Finding the strain along [001] under uniaxial stress at which ZnSe (zinc blende) reaches a given density

At what strain along [001] under uniaxial stress does the density of ZnSe (zinc blende) reach 5.355 g/cm³, within 0.004 g/cm³? To be settled by r2SCAN+D3(BJ)-ATM calculations in the unnamed plane-wave code. Calculations are limited to the settings -3, -1.5, 0, +1.5 and +3 %.

The first calculation, at 0 %, comes out at 5.336 g/cm³.

-1.5 % next, because the value is too low and stretching a crystal usually lowers its density. Result: 5.356 g/cm³.

That meets the target of 5.355 g/cm³ within tolerance. No further runs needed.